Using Quantum ESPRESSO at the PBE level, we search for the thickness of a film with (100) faces at which ZrO2 (Pca2_1) attains a surface energy of 1.01 J/m², to within 0.01 J/m². No settings other than 5.3, 8, 10.6 and 13.3 Å were included in the calculations.

Starting at 10.6 Å, we obtain 1.09 J/m².

With the result too high and only one point available, the trend cannot be inferred, so we also calculate at 5.3 Å, obtaining 1.00 J/m².

The result agrees with 1.01 J/m² to within the tolerance, so the search ends here, after two runs in total.